Tuning the lattice parameter a of AlGaIn2Sb4 (Cm) by share of Ga replaced by B

Calculations with PBEsol in VASP determine the share of Ga replaced by B at which the lattice parameter a of AlGaIn2Sb4 (Cm) comes to 4.284 Å, within 0.009 Å. Runs are available only at 0, 33.3, 66.7 and 100 %.

At 33.3 %, the first result is 4.417 Å. With the result too high and only one run so far, a second is made at 0 %: 4.475 Å. Going the other way, to 66.7 %, gives 4.355 Å, since the last step was in the wrong direction. The change was in the right direction but too small. Going further, to 100 %, gives 4.288 Å. This lies within the tolerance of the target, so the search ends.